Step by step: choosing the biaxial strain in the (001) plane for a wanted density in P3N5 (Imm2)

Here we want to know what biaxial strain in the (001) plane brings the density of P3N5 (Imm2) to 3.90 g/cm³, within a tolerance of 0.01 g/cm³. Each step is a calculation with PET-OMat-S+D3(BJ) using UPET 0.3.1. In this tutorial, the only settings we can run are -3.6, -2.4, -1.2 and 0 %.

The first calculation, at 0 %, gives 3.67 g/cm³. So far the value is too low. Since stretching a crystal usually lowers its density, the next setting should lie on the side this points to, so we try −1.2 %. It gives 3.74 g/cm³. A straight line through the last two runs reaches the target at about −3.9 %. The nearest available setting is −3.6 %, which gives 3.90 g/cm³. At −3.6 % the result of 3.90 g/cm³ meets the target, and the search ends after three runs.